### Identification among crystals of space group I4/mmm that contain selenium of a crystal with a given maximum zone-centre phonon frequency without LO shift

The question addressed here is which of 8 crystals of space group I4/mmm that contain selenium reaches a maximum zone-centre phonon frequency without LO shift of 112 cm⁻¹, with a tolerance of 10 cm⁻¹. It is answered by calculating the maximum zone-centre phonon frequency without LO shift with SevenNet-0 in SevenNet, candidate by candidate. The table below shows the bulk modulus of each candidate, as obtained in earlier calculations.

```
candidate   bulk modulus (GPa)
Sb2SeO2                     78
Ge3Te2Se                    56
Nb2Se5                      50
Mg4CuSe5                    61
Sc2SeO2                     94
Mg5SeS4                     70
Bi2SeO2                     76
Sn4PbTe4Se                  37
```

Among crystals of space group I4/mmm that contain selenium, earlier results indicate that a higher bulk modulus mostly goes with a higher maximum zone-centre phonon frequency without LO shift. The choice of candidates follows this trend.

1. The first candidate is Mg5SeS4, whose maximum zone-centre phonon frequency without LO shift comes out as 296 cm⁻¹.
2. That is too high, so the next candidate has a lower bulk modulus: Nb2Se5, at 50 GPa. It gives 311 cm⁻¹.
3. Contrary to expectation, Nb2Se5 gives a value further from the target. The bulk modulus is evidently not the only factor, and the search proceeds. With the value too high, Sn4PbTe4Se is chosen next for its lower bulk modulus of 37 GPa. The calculation returns 117 cm⁻¹.

The deviation from the target is within the tolerance, which identifies this crystal as the one sought.